I looked for the strain along [010] under uniaxial stress at which the uniaxial stress of Al2In2P3N (Pmm2) hits 3.7 GPa (tolerance 0.4 GPa), using PBEsol in VASP. Runs are only available at -3, -1.5, +1.5 and +3 %.

A first run at +1.5 % gives 1.8 GPa.
The value is too low, and since more stretching needs more tensile stress, the next run uses +3 %. It gives 3.5 GPa.
That is within the tolerance, so the search stops here.